Control of volume per atom in HfSnSeS3 (Cm) by biaxial strain in the (001) plane

This study identifies, by calculation, the biaxial strain in the (001) plane required for the volume per atom of HfSnSeS3 (Cm) to equal 22.774 Å³ within 0.070 Å³. All runs use PBE+D3(BJ) as implemented in VASP. Runs are available exclusively at -2, -1, 0, +1 and +2 %, and no intermediate settings were examined.

An initial run at 0 % yields 23.058 Å³. The present value is too high. Because stretching a crystal usually gives it more volume, the appropriate next setting is -2 %, and this yields 22.425 Å³. A linear estimate based on the last two runs places the target near -0.9 %. The closest setting available is -1 %, which yields 22.735 Å³. As this matches 22.774 Å³ within the tolerance, the procedure is complete after three runs.